At which biaxial strain in the (0001) plane does the band gap of Ag3AsSe3 (R3c) come to 0.794 eV, within 0.010 eV? This is answered with r2SCAN+D4 in the unnamed plane-wave code. These calculations start from structures relaxed with PBE. The calculations cover only the settings -3, -2, -1 and 0 %.

The first setting is 0 %. It gives 1.029 eV. Too high a result at the end of the range leaves only one direction open. The first run gave such a result. The next run therefore uses −1 %. It yields 0.950 eV. A linear estimate from the last two runs puts the target near −3.0 %. The closest available setting is −3 %, which gives 0.794 eV. With this, the target is reached. Three runs were needed in total.